Target: an effective electron mass of 0.22 mₑ, within 0.02 mₑ, among 12 crystals that contain cadmium. Candidates are calculated sequentially with PBEsol in GPAW. For reference, the table below lists the band gap of every candidate, taken from earlier calculations.

```
candidate             band gap (eV)
Cd5PbSe4S2 (Cm)                0.70
CdSe (P6_3mc)                  0.48
Mg2Zn3CdS6 (P3m1)              1.73
Cd2HgF6 (C2/c)                 1.98
Mg2ZnCdSe4 (Cm)                1.38
VCd2BO6 (R3)                   2.07
GaCdSbS4 (I-4)                 0.76
MgZnCd4Te4Se2 (P3m1)           0.47
MgCdSi2As4 (I-4)               1.10
MgZn2CdSe2S2 (P2)              1.50
Ga2CdS4 (Cccm)                 0.76
Cd4SiSnO8 (F-43m)              0.54
```

Among crystals that contain cadmium, a larger band gap has mostly gone with a larger effective electron mass in earlier results. The search uses this to decide which candidate to try. We begin with GaCdSbS4, which gives 0.49 mₑ. As the value exceeds the target, a crystal with a smaller band gap is chosen next. This is MgZnCd4Te4Se2, at 0.47 eV, and the result is 0.07 mₑ. Drawing a straight line through the two most recent results points to a band gap near 0.57 eV. We therefore try Cd4SiSnO8 (0.54 eV) and obtain 0.19 mₑ. Too low. The next choice is Cd5PbSe4S2, whose band gap of 0.70 eV is larger, and it yields 0.21 mₑ. That matches the target within the tolerance, and the search stops.